Question: at which pressure does the density of Mn3AlC (Pm-3m) come to 6.439 g/cm³, within 0.010 g/cm³? I answer it with PBE calculations in VASP. I have no settings other than 0, 2.5, 5 and 10 GPa to work with.

At 0 GPa the result is 6.168 g/cm³.

Current result: too low. Because pressure raises the density, the next setting is 2.5 GPa. It gives 6.239 g/cm³.

A straight line through the last two runs reaches the target at about 9.5 GPa. The nearest setting available is 10 GPa, which gives 6.434 g/cm³.

This is close enough to 6.439 g/cm³. The search ends after three runs.